Which of 10 crystals that contain indium has a mean nearest-neighbour distance of 2.35 Å, within 0.04 Å? I worked through them one at a time with PBE calculations in VASP. I started from the mean atomic mass, which is known for all candidates:

```
candidate    structure  mean atomic mass (u)
YInSeO            Pmm2                  74.7
InNi2         P6_3/mmc                  77.4
In6TeC3S2           Cm                  76.4
LaIn2BO6           R32                  47.5
Al3In3As2P4         Cm                  58.3
Al5InN6           P3m1                  27.8
ScIn3N4          Pm-3m                  55.7
Cs2InCuBr6       Fm-3m                  92.4
In2Cu2Bi          P3m1                 113.1
VInO4             Cmcm                  38.3
```

Among crystals that contain indium, a higher mean atomic mass has mostly gone with a larger mean nearest-neighbour distance in earlier results. I relied on that when picking candidates.

The first candidate is Al3In3As2P4, and its mean nearest-neighbour distance comes out as 2.44 Å. With the value too high, the next candidate is ScIn3N4, with a lower mean atomic mass (55.7 u). It yields 2.33 Å. That matches 2.35 Å, so this is the crystal I was after, found in two runs.